The question is which strain along [1-100] under uniaxial stress brings the uniaxial stress of ZnAlSbTe (R3m) to -1.6 GPa, within 0.2 GPa. Calculations with r2SCAN in the unnamed code answer it. The available settings are -2, -1, +1 and +2 %. No others can be run.

At -1 %, the first result is -0.8 GPa.

So far the result is too high. Since more stretching needs more tensile stress, the next setting is -2 %. It gave -1.5 GPa.

The result lies within the tolerance. No further runs are needed.